The aim was to find the biaxial strain in the (010) plane for which the strain normal to the plane of SrAg4PbO4 (C2) equals 2.30 % to within 0.40 %. To this end, MACE-MPA-0 calculations were run with MACE 0.3.16. Only the settings -3, -1.5, +1.5 and +3 % can be used for the runs.

A first calculation was made at +3 %, yielding -3.90 %.

A value that is too low has been obtained up to this point. Since a crystal that is stretched in a plane usually gets thinner across it, the setting +1.5 % is selected next, and the result is -2.01 %.

A linear estimate from the two most recent runs gives about -1.9 %. Since -1.5 % is the nearest available setting, it was used. The result was 2.21 %.

The tolerance is met, and the search is concluded with three runs in total.